At which biaxial strain in the (001) plane does the volume per atom of CdAs2 (I4_122) reach 23.986 Å³, within 0.030 Å³? We answer this with PBEsol calculations in VASP. Runs are only possible at the following settings: -2.4, -1.6, -0.8 and 0 %.

At 0 %, the starting point, the result is 24.661 Å³. It is well established that stretching a crystal usually gives it more volume. With the current value too high, the sensible next choice is -0.8 %, and it yields 24.430 Å³. A linear estimate through the two most recent results points to about -2.34 %. At -2.4 %, the nearest setting available, we get 24.004 Å³. This is close enough to the target of 23.986 Å³, within the tolerance, and the search ends after three runs.